Finding a crystal with a chosen maximum zone-centre phonon frequency without LO shift among crystals that contain barium

Among 11 crystals that contain barium, the aim is to find one whose maximum zone-centre phonon frequency without LO shift is 661.59 cm⁻¹, within 20.00 cm⁻¹. Each candidate is calculated in turn with PBE using VASP 6.6.1. Earlier calculations give the bulk modulus of each candidate, as listed below.

| candidate | structure | bulk modulus (GPa) |
|---|---|---|
| Ba2HfO4 | I4/mmm | 110 |
| Ba3Se2S | P-6m2 | 37 |
| BaMg2P2 | P-3m1 | 51 |
| BaMg2As2 | P-3m1 | 45 |
| Ba2ZrPbO6 | Fm-3m | 126 |
| BaTaO3 | cubic perovskite | 178 |
| Ba2SrPbO | P4/mmm | 36 |
| Ba2ScTaO6 | P4/mmm | 144 |
| Ba3SiSe | Pm-3m | 22 |
| BaLiGaF6 | P312 | 50 |
| BaSrTiSnO6 | Pmmm | 152 |

In earlier results for crystals that contain barium, bulk modulus and maximum zone-centre phonon frequency without LO shift have mostly risen together, a higher bulk modulus going with a higher maximum zone-centre phonon frequency without LO shift. This helps decide which candidate to try. For the first candidate, BaSrTiSnO6, the result is 727.91 cm⁻¹. To bring the value down, a crystal with a lower bulk modulus is chosen: Ba2ZrPbO6, at 126 GPa. It gives 706.64 cm⁻¹. That is too high, so a crystal with a lower bulk modulus comes next: Ba2HfO4, whose bulk modulus is 110 GPa. It gives 523.22 cm⁻¹. The search ended without a match. Judging by the results so far and the rule that guided the search, the wanted crystal should have a bulk modulus between 110 GPa and 126 GPa, but none of the untried candidates falls in that range. The closest result was that of Ba2ZrPbO6, at 706.64 cm⁻¹.